Finding the biaxial strain in the (010) plane that gives In2SiGeO7 (Cm) a chosen in-plane stress

We asked at which biaxial strain in the (010) plane the in-plane stress of In2SiGeO7 (Cm) reaches 1.66 GPa, to within 0.30 GPa, and answered this with PBEsol calculations in the unnamed plane-wave code. Only the settings -2, -1, +1 and +2 % are accessible in these calculations.

Starting at -2 %, we obtain -3.18 GPa. Our value is too low. We know that more stretching needs more tensile stress, so the next setting to try is +1 %, and it yields 1.74 GPa. This is within the tolerance, so the search is complete.